### A defect formation energy to order: picking from nitrogen interstitials

To find which of 10 nitrogen interstitials reaches a defect formation energy of 3.79 eV, to within 0.10 eV, the candidates go through r2SCAN calculations in the unnamed plane-wave code one at a time.

The following table lists the maximum shift of a host atom of the candidates, known from earlier calculations.

```
candidate,crystal structure,defect,max. shift of a host atom (Å)
Si2Ge3SnN8,Pm,"N interstitial, cell of 29 atoms",0.503
Th3Al2,P4/mbm,"N interstitial, cell of 31 atoms",0.331
ZrHfTi2N4,I-4m2,"N interstitial, cell of 33 atoms",0.628
MgHf2IN3,P4/mmm,"N interstitial, cell of 29 atoms",0.457
Ba2ZnAsN,P2_1/m,"N interstitial, cell of 31 atoms",0.595
Rh,fcc,"N interstitial, cell of 28 atoms",0.101
YSc3AlN5,R3m,"N interstitial, cell of 31 atoms",0.656
ZrRe2,P6_3/mmc,"N interstitial, cell of 37 atoms",0.281
Ga3InN4,P6_3mc,"N interstitial, cell of 49 atoms",0.750
ScGa5N6,R3,"N interstitial, cell of 25 atoms",0.594
```

Among nitrogen interstitials, a larger maximum shift of a host atom has mostly gone with a higher defect formation energy in earlier results, and the search uses this to pick candidates. The first candidate is the N interstitial in YSc3AlN5, with a defect formation energy of 2.85 eV. The result is too low. Aiming higher, we pick a candidate with a larger maximum shift of a host atom, namely the N interstitial in Ga3InN4 with 0.750 Å, and obtain 3.73 eV. That matches the target of 3.79 eV within the tolerance, so the search ends with this crystal.